## Setting the density of SiC (P6_3mc) by adjusting the strain along [0001] under uniaxial stress

The density of SiC (P6_3mc) should come to 3.14 g/cm³, within 0.01 g/cm³. Runs with PET-MAD-S 1.6 in UPET search for the strain along [0001] under uniaxial stress that gives it. Settings are limited to -1.5, 0, +1.5 and +3 %.

The first run, at -1.5 %, gives 3.26 g/cm³. The value so far is too high. Since stretching a crystal usually lowers its density, the next run uses 0 %, which gives 3.22 g/cm³. From the last two runs, a straight line points to about +3.0 %. Running at the nearest setting, +3 %, gives 3.14 g/cm³. This is within tolerance of the target, so the search ends.